AlGaInN3 (P3m1): solving for the biaxial strain in the (11-20) plane at a wanted minimum direct gap

For AlGaInN3 (P3m1), I searched for the biaxial strain in the (11-20) plane that gives a minimum direct gap of 1.91 eV within 0.03 eV, using PBE+D3(BJ) in PySCF. Before these calculations, all crystal structures were relaxed with PBE. There are no runs outside -1.5, -0.75, 0, +0.75 and +1.5 %, so intermediate settings cannot be checked.

Starting at +0.75 % gives 1.55 eV. That is too low, and one run does not show which direction helps, so I ran -0.75 % as well: 1.81 eV. Fitting a line through the last two results puts the target near -1.33 %. I ran the nearest setting, -1.5 %: 1.91 eV. This meets the target within the tolerance. Total: three runs.

Below is the complete record of runs, in chronological order.

| strain (%) | minimum direct gap (eV) |
|---|---|
| 0.75 | 1.55 |
| -0.75 | 1.81 |
| -1.5 | 1.91 |